### ZnS (wurtzite): finding the share of Zn replaced by Cd for a given density

Question: at which share of Zn replaced by Cd does the density of ZnS (wurtzite) reach 4.78 g/cm³, within 0.03 g/cm³? Calculations with LDA in CP2K answer it. Only the following settings are available: 0, 33.3, 66.7, 83.3 and 100 %.

The first run is at 0 %. It gives 4.32 g/cm³. A value that is too low at an end setting leaves one direction open. The search takes that direction. 33.3 % gives 4.60 g/cm³. By a linear estimate the target lies near 55 %. The nearest setting available is 66.7 %. Result: 4.79 g/cm³. The result is close enough to the target 4.78 g/cm³. No further run is needed.